This section finds the pressure at which GeSnO2 (Cmc2_1) has a minimum direct gap of 2.003 eV, within 0.010 eV. The runs use LDA in Quantum ESPRESSO 7.5. These calculations start from structures relaxed with rev-vdW-DF2. Values can be obtained at 0, 1, 2 and 4 GPa, but not in between.

The first setting is 0 GPa. It gives 2.079 eV.
Too high a result at the end of the range leaves only one direction open. The first run gave such a result. The next run therefore uses 1 GPa. It yields 1.997 eV.
This lies close enough to the target of 2.003 eV. The search stops after two runs.
Interpolation between the runs puts the exact value of 2.003 eV at about 0.93 GPa.